The question is at which strain along [100] under uniaxial stress the transverse strain of CdH2O2 (Cm) reaches -0.52 %, within 0.07 %. I answered it with PBEsol calculations in Quantum ESPRESSO. Settings other than -2, -1, +1 and +2 % cannot be run.

Run one, at -2 %: 0.75 %. The value so far is too high. Since a crystal that is stretched in one direction usually shrinks across it, the next run was +1 %, which gave -0.36 %. Since the last step helped but not enough, the next setting is +2 %, which gives -0.73 %. The search ends without a setting inside the tolerance. +1 % and +2 % are neighbours, and -0.52 % falls between their results, yet both miss it. +1 % comes closest with -0.36 %. Interpolating linearly between the two gives about +1.4 % for -0.52 %.